## The linear thermal expansion coefficient at 300 K of crystals that contain lithium and a search for a target value

I have 12 crystals that contain lithium to choose from and want one with a linear thermal expansion coefficient at 300 K of 9 ×10⁻⁶/K, within 1 ×10⁻⁶/K. The linear thermal expansion coefficient at 300 K is calculated with PBEsol in VASP, candidate by candidate.

From earlier calculations I already know the bulk modulus of each candidate:

```
candidate,structure,bulk modulus (GPa)
K4Li4TeS3,I4mm,26.04
Na7LiSe4,P-43m,26.21
LiYTe2,R-3m,36.35
NaLi2Rh3O6,C2/m,129.01
LiPt2,cubic Laves,155.09
NaLiS,P4/nmm,37.41
Li4SeS,P4/mmm,38.64
LiI,zinc blende,16.09
Cs2LiBiCl6,Fm-3m,22.46
KLiSe,P4/nmm,26.22
LiGa2CuTe4,I-4,41.77
LiYSe2,R-3m,45.54
```

Within crystals that contain lithium, the earlier data show that a higher bulk modulus usually means a smaller linear thermal expansion coefficient at 300 K. This guides which crystal I look at next.

The first candidate is K4Li4TeS3. Its linear thermal expansion coefficient at 300 K comes out as 29 ×10⁻⁶/K.

That is too high, so I turn to a crystal with a higher bulk modulus: LiPt2, whose bulk modulus is 155.09 GPa. It gives 9 ×10⁻⁶/K.

So this is the crystal the search was after, and I stop here.